**Screening crystals that contain gallium for a target formation energy**

The question is which of 12 crystals that contain gallium has a formation energy of -1.056 eV/atom, within 0.070 eV/atom. The formation energy is calculated with PBEsol in VASP, one candidate at a time. Previous calculations have already provided the volume per atom of all candidates, as shown here:

```
candidate   structure  volume per atom (Å³)
VGaPb2O6         Pmm2                  13.1
AlGaCu2S4         I-4                  18.2
AlGaCu2O4       P-3m1                  10.4
GaAgO2           P3m1                  13.2
GaHgSbSe          R3m                  28.7
Y3Ga2N5          C2/m                  12.9
Al3GaAs2P2       P3m1                  21.6
Ti3Ga2Cu3B       Amm2                  13.2
GaInO3           Pnma                  10.6
GaIn4BSb6          Cm                  30.4
Y3AlGa2N6          Cm                  14.1
AlGa3As4N8       P3m1                  13.8
```

A rule of thumb from earlier work on crystals that contain gallium: where the volume per atom is larger, the formation energy is mostly higher. This guides the choice here.

For VGaPb2O6, the first one tried, the formation energy is -1.828 eV/atom. That is too low, so the next candidate should have a larger volume per atom: AlGaCu2S4, with 18.2 Å³. It gives -0.727 eV/atom. To bring the value down, the next candidate needs a smaller volume per atom. That is AlGa3As4N8, with 13.8 Å³, which gives -0.023 eV/atom. With AlGa3As4N8 the value went the wrong way, which shows that the volume per atom is not the only factor. We are above the target, so I chose GaAgO2, which has a smaller volume per atom (13.2 Å³). The calculation gives -0.988 eV/atom. So this crystal is the one, found after four runs.